Determination of the share of Cu replaced by Pd that yields a target volume per atom in Zr3Cu4Si2 (P-62m)

We determine the share of Cu replaced by Pd at which the volume per atom of Zr3Cu4Si2 (P-62m) reaches 15.301 Å³ to within 0.100 Å³, using PBEsol calculations performed with VASP. Runs could be performed exclusively at 0, 25, 50, 75 and 100 %, and no intermediate settings were considered.

The first run, at 75 %, gives 16.044 Å³. Because the value is too high and one run alone does not reveal which way to proceed, a second calculation at 100 % is carried out. It returns 16.563 Å³. A linear estimate from the last two runs gives about 39 %. The nearest setting that can be used is 50 %, yielding 15.753 Å³. A straight line through the last two runs reaches the target at approximately 22 %. The nearest available setting, 25 %, gives 15.636 Å³. The last step went in the right direction but not far enough, so the next run is made further on, at 0 %. It gives 15.114 Å³. The target of 15.301 Å³ lies between the results for 0 % and 25 %, which are neighbouring settings, but neither result falls within the tolerance. The closer of the two is 0 %, at 15.114 Å³. Linear interpolation between them reaches the target at approximately 9 %.